### Finding the strain along [010] under uniaxial stress that gives Lu2ScAlO6 (C2/m) a chosen effective hole mass

The strain along [010] under uniaxial stress is varied until the effective hole mass of Lu2ScAlO6 (C2/m) comes to 1.118 mₑ, within 0.010 mₑ. The runs use HSE06 in the unnamed code. The structures were relaxed with a different method, r2SCAN, before these calculations. The available settings are -3, -1.5, 0, +1.5 and +3 %, and no others can be run.

At 0 %, the first value is 1.174 mₑ. That is too high. One run does not show which way to go, so a second run is made at -1.5 %. It gives 1.117 mₑ.

This is within the tolerance. The search is complete. By interpolation, the setting for exactly 1.118 mₑ is about -1.47 %.